### Choosing the strain along [0001] under uniaxial stress for a set mean nearest-neighbour distance in Mg5ZnTe6 (P-31m)

At which strain along [0001] under uniaxial stress does the mean nearest-neighbour distance of Mg5ZnTe6 (P-31m) reach 2.9247 Å, within 0.0010 Å? Calculations with r2SCAN+rVV10 in the unnamed plane-wave code answer this. Runs are possible only at -2, -1, 0, +1 and +2 %.

The search begins at 0 %, which gives 2.9288 Å. So far the value is too high. It is known that stretching a crystal usually moves its atoms apart. This points to −1 % as the next setting. The result is 2.9241 Å. This is within the tolerance. The search ends.